Calculations with LDA in CP2K are used to determine the pressure at which GaBPN (P3m1) has a change in volume per atom of -3.3 %, to within 0.2 %. It should be kept in mind that the calculations were restricted to 0.5, 1, 1.5 and 2 GPa.

At 1 GPa, the initial run returns -2.3 %.

The value is too high, but with only one point the direction is unclear. A run at 2 GPa gives -4.2 %.

From a linear estimate based on the last two runs, the target should lie near 1.53 GPa. A run at the nearest available setting, 1.5 GPa, gives -3.3 %.

This meets the target of -3.3 % within the tolerance, which concludes the search after three runs.